The task is to find the biaxial strain in the (010) plane at which Li2Cu2NCl (Immm) has a volume per atom of 16.109 Å³, give or take 0.020 Å³. We use PBEsol in VASP and try one setting after another. Only 0, +0.5, +1 and +1.5 % are available as settings for the runs, and any answer must be chosen from among them.

At 0 %, the starting point of the search, the result is 15.880 Å³. Because the current value is too low, we need to push it the other way. Here a basic physical fact helps: stretching a crystal usually gives it more volume. Following it, we choose +0.5 % and obtain 15.992 Å³.

A straight line through the last two runs reaches the target at about +1.02 %. The nearest setting available is +1 %, and it gives 16.110 Å³. The result lies within the tolerance, which means the search is finished. Reaching 16.109 Å³ took three runs.

Before moving on, let us collect the runs we have just described in one table, keeping the order in which they were done.

| strain (%) | volume per atom (Å³) |
|---|---|
| 0 | 15.880 |
| 0.5 | 15.992 |
| 1 | 16.110 |